We want to find the strain along the line at right angles to a shortest lattice vector under uniaxial stress at which InSe (single layer) has a band gap of 1.31 eV, within 0.01 eV. The runs are done with PBE+D3(BJ) in GPAW. The structures used here were not relaxed with the same method: they had been relaxed with PBE beforehand. Keep in mind that calculations are available only at -1.6, -0.8, 0, +0.8 and +1.6 %, so the answer has to be one of these settings.

Starting at 0 %, we find 1.37 eV.

This is too high, and one run does not tell us which way to go. A second run at +1.6 % gives 1.26 eV.

From the last two runs, a linear estimate gives roughly +0.87 %. The closest available choice is +0.8 %, where we find 1.31 eV.

This meets the target of 1.31 eV within the tolerance, so no further runs are needed.